Finding a crystal with a chosen maximum zone-centre phonon frequency without LO shift among crystals of three elements

Which of these 16 crystals of three elements has a maximum zone-centre phonon frequency without LO shift of 248 cm⁻¹, within 20 cm⁻¹? We calculate the maximum zone-centre phonon frequency without LO shift for one candidate at a time, using PBEsol in CP2K. Earlier calculations give us the mean nearest-neighbour distance of every candidate, listed here:

| candidate | structure | mean nearest-neighbour distance (Å) |
|---|---|---|
| Cd2TeS | P3m1 | 2.611 |
| LiCo2Sn | Heusler | 2.563 |
| AlGaS3 | R-3 | 2.378 |
| In4Sb3P | P-4m2 | 2.754 |
| YInN2 | R-3m | 2.384 |
| CaRh2P2 | I4/mmm | 2.458 |
| In3Sb2As | Imm2 | 2.724 |
| VMoN2 | P-3m1 | 2.087 |
| B2AsN | P-4m2 | 1.778 |
| RbLiO | P4/nmm | 2.296 |
| GaIn3P4 | Amm2 | 2.463 |
| TaVC2 | P4/mmm | 2.145 |
| HfSn3O8 | R-3 | 2.105 |
| CsLiGe2 | Imm2 | 2.708 |
| CaFe2As2 | I4/mmm | 2.459 |
| ZnCdTe2 | P3m1 | 2.703 |

For crystals of three elements, a larger mean nearest-neighbour distance mostly goes with a lower maximum zone-centre phonon frequency without LO shift, as earlier results show. That helps us decide which candidate to try.

The first candidate is YInN2, which gives 539 cm⁻¹. To bring the value down, we go to a crystal with a larger mean nearest-neighbour distance: In3Sb2As, at 2.724 Å. This gives 209 cm⁻¹. Following a straight line through the two latest results, we want a mean nearest-neighbour distance near 2.684 Å. ZnCdTe2, with 2.703 Å, is the closest one left. It gives 175 cm⁻¹. ZnCdTe2 moved us away from the target, which the rule of thumb did not predict. This shows that the mean nearest-neighbour distance is only part of the story. We continue the search. We are below the target, which points to a smaller mean nearest-neighbour distance. The next candidate is Cd2TeS, with a mean nearest-neighbour distance of 2.611 Å, and it gives 258 cm⁻¹. This crystal matches the target of 248 cm⁻¹, so we are done after four runs.